Goal: find the strain along [0001] under uniaxial stress at which the density of ZrMoC2 (R-3m) reaches 7.712 g/cm³, within 0.009 g/cm³. Calculated with PBE in VASP 6.6.1. The available settings are -3.6, -2.4, -1.2 and 0 %. Nothing in between can be run.

Initial setting 0 %. Got 7.592 g/cm³. −1.2 % is next, because stretching a crystal usually lowers its density and the value so far is too low. It gives 7.638 g/cm³. By a straight line through the last two points, the target lies at about −3.1 %. The run at −3.6 %, the closest setting available, gives 7.728 g/cm³. Target lies between the results at −3.6 % and −1.2 %. Next: −2.4 %, in between. It gives 7.684 g/cm³. The search ends here. The results for −3.6 % and −2.4 % bracket 7.712 g/cm³, but both miss the tolerance. −3.6 % comes closest with 7.728 g/cm³. A line through the two results hits 7.712 g/cm³ near −3.2 %.